# Finding the strain along [100] under uniaxial stress that gives Y2Si2O7 (P2_1/m) the transverse strain we want

We want to find the strain along [100] under uniaxial stress at which Y2Si2O7 (P2_1/m) has a transverse strain of -0.27 %, give or take 0.06 %. To get there, we run PBEsol in Quantum ESPRESSO. We can only run it at -2, -1, +1 and +2 %, so those are the settings to pick from.

The first run, at -1 %, gives 0.31 %.

So far the result is too high. The physics helps here: a crystal that is stretched in one direction usually shrinks across it. Following that, we pick +2 %, which comes out at -0.61 %.

From a straight line through the last two runs, the target should be around +0.9 %. We run at +1 %, the nearest available setting, and get -0.30 %.

That's within the tolerance of the target, so we can stop here.